Finding the share of Cs replaced by Rb at which CsAu (CsCl type) reaches a target volume per atom

We want a volume per atom of 34.6 Å³ for CsAu (CsCl type), within 0.2 Å³. The setting to change is the share of Cs replaced by Rb. All runs are r2SCAN calculations in VASP 6.6.1. We can only run the calculation at 0, 25, 50, 75 and 100 %. No other settings are available.

We start at 75 %. The result is 35.8 Å³. Too high. With only one point, the direction is unclear. A run at 25 % gives 38.1 Å³.

The last step went the wrong way. So we go to the other side, to 100 %. It gives 34.5 Å³. This meets the target. The search is over after three runs. Between the runs, the exact value 34.6 Å³ lies at about 98.1 %.